# Finding a crystal with a given effective electron mass among crystals of space group P3m1

Among 13 crystals of space group P3m1, the one with an effective electron mass of 0.32 mₑ is to be found, to within 0.02 mₑ. The candidates are calculated one at a time in GPAW with GLLB-SC. Before these calculations, the crystal structures had been relaxed with PBE.

From earlier calculations, the band gap is already available for every candidate. These values are shown below.

| candidate | band gap (eV) |
|---|---|
| Al2GaAs3 | 1.679 |
| Al2GaP3 | 2.742 |
| MgGeN2 | 1.007 |
| SiGePb2C4 | 0.458 |
| Al3As2P | 2.495 |
| ZrSi7C8 | 1.480 |
| ZnBeCdTe3 | 1.801 |
| ScAl4BN6 | 4.461 |
| GaBP2 | 0.793 |
| Al2GaSb3 | 0.801 |
| Al5InN6 | 2.578 |
| ScAlGaN3 | 3.023 |
| AlGaBN3 | 4.911 |

Earlier results for crystals of space group P3m1 show that those with a larger band gap mostly have a larger effective electron mass. This is used to guide the choice of the next candidate. The search is started with ScAlGaN3. Its effective electron mass comes out as 0.55 mₑ. This result is too high, so a crystal with a smaller band gap is chosen next: Al3As2P, whose band gap is 2.495 eV. It gives 0.34 mₑ. This result lies within the tolerance, and the search among the crystals is stopped here after two runs.